This part of the data set asks at which strain along [11-20] under uniaxial stress the minimum direct gap of Se (P3_121) reaches 1.737 eV, within 0.005 eV. The answer comes from calculations with GLLB-SC in GPAW 26.7.0. The geometries were not relaxed with the method used for the values here, but with r2SCAN+D3(BJ). Within this data set, results can only be looked up at -1, 0, +1 and +2 %.

Starting at 0 %, the calculation gives 1.689 eV. The value is below the target, and a single run does not show the direction to take. A second run at -1 % gives 1.642 eV.

Drawing a straight line through the last two results puts the target near +1.0 %. The closest setting that can be used is +1 %, and it gives 1.701 eV. A linear estimate from the last two runs gives about +2.2 %. The next run is therefore at +2 %, the nearest available setting, and the result is 1.740 eV. Since this falls within the tolerance, the search is complete.